**Search over biaxial strain in the (0001) plane for a given minimum direct gap in SiGe (R-3m)**

Calculations with PBEsol in VASP 6.6.1 serve to determine the biaxial strain in the (0001) plane at which SiGe (R-3m) reaches a minimum direct gap of 1.04 eV, within 0.02 eV. Calculations can be carried out only at the following settings: -1, -0.5, 0, +0.5 and +1 %.

The first run, at 0 %, gives 0.89 eV.

Too low so far. With only one run the direction is unknown, so +0.5 % is tried next and gives 0.81 eV.

The last two runs, joined by a straight line, put the target near -0.94 %. -1 % is the closest available setting and gives 1.04 eV.

The search is complete, since this value is within the tolerance.